To find the pressure at which LiCl (wurtzite) has a lattice parameter c of 6.084 Å within 0.010 Å, runs at several settings are calculated with r2SCAN in GPAW. Calculations are available only at 0, 1, 2, 3 and 4 GPa.

The search begins at 1 GPa, which gives 6.158 Å.
The value found up to this point is too high. Pressure usually shortens the lattice parameters, so the search moves to 3 GPa, where the result is 6.025 Å.
Drawing a straight line through the last two results puts the target near 2.1 GPa. The run is made at 2 GPa, the nearest available setting, and gives 6.088 Å.
This meets the target of 6.084 Å within the tolerance, which ends the search.